## Share of Ni replaced by Pt needed for a chosen volume per atom in YNiSb (half-Heusler)

At which share of Ni replaced by Pt does the volume per atom of YNiSb (half-Heusler) reach 20.838 Å³, within 0.100 Å³? We answer this with r2SCAN+rVV10 calculations in the unnamed plane-wave code. The search is limited to 0, 25, 50, 75 and 100 %. Runs at other settings are not possible.

First run: 100 %, giving 23.523 Å³. The first run used an end setting and gave a value that was too high. Only settings on one side remain. The next is 50 %, which gives 22.276 Å³. Right direction, but too short. We continue to 0 % and get 20.899 Å³. That is close enough to 20.838 Å³. The search stops after three runs.